For BeTe (zinc blende), I need the pressure that brings the bulk modulus to 84.21 GPa, within 1.00 GPa. The runs use PBEsol in Quantum ESPRESSO. I have no settings other than 0, 2, 4 and 6 GPa to work with.

Starting point 0 GPa. Result: 61.08 GPa. I started at one end of the available settings and the value was too low. Every remaining setting lies on one side. With 4 GPa the value is 76.68 GPa. A straight line through the last two runs reaches the target at about 5.9 GPa. The nearest setting available is 6 GPa, which gives 84.12 GPa. This is close enough to 84.21 GPa. The search ends after three runs.